The search covers 11 crystals that contain zirconium. Target: an elastic constant C11 of 280.3 GPa, tolerance 10.0 GPa. Each candidate is calculated separately with PBEsol in the unnamed plane-wave code.

Candidate volumes per atom from earlier calculations are tabulated below.

```
candidate   structure  volume per atom (Å³)
Ba3Zr2TiO9      P-3m1                  13.9
Zr2AsN         P4/mmm                  16.1
ZrNb3Al2C2       P3m1                  14.9
ZrHf3N4        I4/mmm                  11.5
ZrZnN2           P3m1                  12.1
Li5Zr2           R-3m                  19.2
ZrC         rock salt                  12.7
ZrHfSiGeO8        I-4                  10.0
Zr4P4C         I4/mmm                  23.6
ScZrTaO6       P4_2nm                  12.1
MgZr2IN3       P4/mmm                  15.2
```

Within crystals that contain zirconium, earlier results link a larger volume per atom to a lower elastic constant C11 in most cases. The selection relies on this.

The search starts with ZrNb3Al2C2, which gives 316.0 GPa. The last value is too high. Moving to a larger volume per atom, the next candidate is Zr2AsN, with 16.1 Å³. It gives 280.9 GPa. This crystal meets the target of 280.3 GPa within tolerance. The search ends after two runs.